**Screening of films with (11-20) faces by ionisation energy**

Calculations with PBEsol in SIESTA 5.4.2 were performed for one candidate at a time, in order to identify among 12 films with (11-20) faces one whose ionisation energy is 4.819 eV, within 0.080 eV. Prior to these calculations, the structures were relaxed with LDA. The candidates are listed below together with their band gap, as determined in earlier calculations.

| candidate | crystal structure | film | band gap (eV) |
|---|---|---|---|
| NaNbO3(11-20) | R3c | 8.1 Å | 2.779 |
| Y2ScInN4(11-20) | R-3m | 5.0 Å | 0.285 |
| BaCa2Sb2(11-20) | P-3m1 | 10.2 Å | 1.411 |
| In3AsP2(11-20) | P3m1 | 4.2 Å | 1.718 |
| GaAuTe2(11-20) | P3m1 | 4.4 Å | 1.476 |
| Sc2Ga5In3N10(11-20) | – | 8 Å, Sc at the surface | 1.567 |
| CdHgTeSe(11-20) | P3m1 | 6.6 Å | 1.643 |
| SiGe2C(11-20) | R3m | 3.5 Å | 0.722 |
| In4As3N(11-20) | R3m | 10.2 Å | 0.406 |
| Y2Ga5In3N10(11-20) | – | 8 Å, Y at the surface | 1.376 |
| Al2Ga5In3N10(11-20) | – | 8 Å, Al at the surface | 1.167 |
| GaP(11-20) | wurtzite | 7.6 Å | 1.712 |

Earlier results for films with (11-20) faces show that those with a larger band gap mostly have a higher ionisation energy. This relation was used to guide the choice of candidates.

A value of 5.447 eV was obtained for the first candidate, Al2Ga5In3N10(11-20). This result is too high, so a candidate with a smaller band gap was taken next: SiGe2C(11-20), with a band gap of 0.722 eV. It gave 4.771 eV. The search was accordingly concluded, this crystal being the one that was looked for.